Which of 10 crystals of three elements has a maximum zone-centre phonon frequency without LO shift of 161.7 cm⁻¹, within 20.0 cm⁻¹? The maximum zone-centre phonon frequency without LO shift is calculated with MACE-MPA-0 in MACE 0.3.16, one candidate at a time. We start from known values. The bulk modulus of each candidate has been calculated before, and the table shows the results.

| candidate | bulk modulus (GPa) |
|---|---|
| Mg4TeO7 (F-43m) | 105.29 |
| HfSiO4 (Cmmm) | 230.26 |
| LaSc3B (Pm-3m) | 54.15 |
| MgCd6O7 (C2/m) | 123.19 |
| ScTaO4 (Cmmm) | 187.33 |
| Zr2InB (P6_3/mmc) | 96.13 |
| Na2InSn (P6_3/mmc) | 20.63 |
| TiNbO4 (P2_1) | 193.85 |
| InB4Sb5 (R3m) | 83.83 |
| Al2CoNi (Cmcm) | 177.29 |

Among crystals of three elements, a higher bulk modulus mostly goes with a higher maximum zone-centre phonon frequency without LO shift, according to earlier results. This helps us choose the next candidate.

We start with Al2CoNi. The calculation gives 347.6 cm⁻¹.

We are above the target, so we move to MgCd6O7, with a lower bulk modulus of 123.19 GPa. Its result is 445.4 cm⁻¹.

Here the guide fails, since MgCd6O7 moved away from the target. The bulk modulus is only part of the story, so we keep searching. Since the value is too high, we look for a lower bulk modulus. Na2InSn, at 20.63 GPa, gives 156.6 cm⁻¹.

The result fits the target of 161.7 cm⁻¹, so this is the crystal we wanted. In all, the search took three runs.